Search over biaxial strain in the (0001) plane for a chosen density of La2Ru6SiGe3 (P-6m2)

The target is a density of 9.13 g/cm³ for La2Ru6SiGe3 (P-6m2), with a tolerance of 0.02 g/cm³. The setting varied is the biaxial strain in the (0001) plane. Each run uses PET-MAD-S 1.6 in UPET 0.3.1. Calculations are available only at -3.6, -2.4, -1.2 and 0 %.

The first run is at 0 %. It gives 9.02 g/cm³.

A result that is too low calls for a change of setting. The change is chosen because stretching a crystal usually lowers its density. −1.2 % is taken next. It yields 9.13 g/cm³.

The target of 9.13 g/cm³ is reached within the tolerance. The search ends after two runs.